Using UPET with PET-OMat-S+D3(BJ), we looked for the biaxial strain in the (0001) plane at which GaIn3Se4 (P3m1) attains a mean nearest-neighbour distance of 2.5974 Å, accepting results within 0.0020 Å. Runs are available at -3, -2, -1 and 0 % and at no other settings.

The first run, at 0 %, gives 2.6194 Å. The value so far is too high. Since stretching a crystal usually moves its atoms apart, the next run moved to −1 %, which gave 2.6105 Å.

The last step went the right way but not far enough, so we continued to −2 %. This gives 2.6013 Å. We are closer now but not there yet, so we went on to −3 % and found 2.5918 Å. No available setting meets the tolerance. The target of 2.5974 Å lies between the results for the neighbouring settings −3 % and −2 %, but neither is close enough. The nearer of the two is −2 %, at 2.6013 Å, and a straight line between the two results reaches the target at about −2.4 %.